## Films with (11-20) faces that contain selenium with a chosen electron affinity

Using Quantum ESPRESSO 7.5 with PBEsol, the electron affinity is calculated for one of 9 films with (11-20) faces that contain selenium after another, until one comes within 0.1 eV of 3.6 eV. All calculations start from structures that had already been relaxed with PBE.

For each candidate, the band gap is known from earlier calculations:

\begin{tabular}{lrrr}
\hline
candidate & crystal structure & film & band gap (eV) \\
\hline
SnPbTeSe(11-20) & R3m & 4.5 Å & 1.14 \\
Li3LaSeC(11-20) & P3m1 & 10.1 Å & 0.99 \\
Mg5Se2S3(11-20) & R3m & 8.2 Å & 2.94 \\
CdHgTeSe(11-20) & R3m & 9.1 Å & 0.91 \\
SrSnSe2(11-20) & R-3m & 8.8 Å & 1.53 \\
BaPbSeS(11-20) & R3m & 9.0 Å & 1.93 \\
Cd5Te4Se(11-20) & R3m & 9.2 Å & 1.27 \\
Pb2SeS(11-20) & R-3m & 4.3 Å & 1.66 \\
MgHgTeSe(11-20) & R3m & 13.5 Å & 0.94 \\
\hline
\end{tabular}

The choice here is guided by earlier results for films with (11-20) faces that contain selenium, where a larger band gap has mostly come with a smaller electron affinity.

A first calculation for CdHgTeSe(11-20) yields an electron affinity of 4.4 eV. Since the result is above the target, a crystal with a larger band gap comes next. SrSnSe2(11-20), at 1.53 eV, gives 2.6 eV. A linear estimate based on the last two results gives a band gap of about 1.19 eV. Since SnPbTeSe(11-20) is nearest among those left, at 1.14 eV, it is calculated next and gives 3.6 eV. This crystal is within the tolerance, and the search is complete.